### Finding the biaxial strain in the (001) plane that brings TaNbN2 (C2/m) to a chosen in-plane stress

We look for the biaxial strain in the (001) plane that brings the in-plane stress of TaNbN2 (C2/m) to -11.054 GPa, within 2.000 GPa, using PBEsol calculations in Quantum ESPRESSO 7.5. We can compute the crystal only at -3, -1.5, +1.5 and +3 %.

A first calculation at -3 % yields -24.297 GPa. The value so far is too low. Since more stretching needs more tensile stress, the next run moves to +1.5 %, which gives 9.996 GPa. A linear estimate places the target around -1.3 %. We take the nearest setting, -1.5 %, and obtain -11.442 GPa. This result lies close enough to the target of -11.054 GPa, and the search ends after three runs.